## Finding the isotropic strain that gives LiF (rock salt) a chosen width of the top valence band

Calculations with PBE, run in the unnamed code, can tell us at which isotropic strain the width of the top valence band of LiF (rock salt) comes to 0.98 eV, within a tolerance of 0.01 eV. The calculations can only be carried out at a fixed set of settings, namely -3, -2.5, -2, -1, -0.5, 0, +0.5, +1, +1.5, +2.5 and +3 %.

A first calculation at +1.5 % yields 0.89 eV.

That is too low, and a single run does not show which way to move, so a second run is made at +2.5 %. It gives 0.85 eV.

Moving in that direction did not help, so we try +1 % on the opposite side and obtain 0.91 eV.

The direction was right and the step too small. At 0 %, further along, the result is 0.95 eV.

The last step went the right way but not far enough, so the next run is at −0.5 %, further on. It gives 0.98 eV.

This is close enough to the target of 0.98 eV, so the search stops after five runs.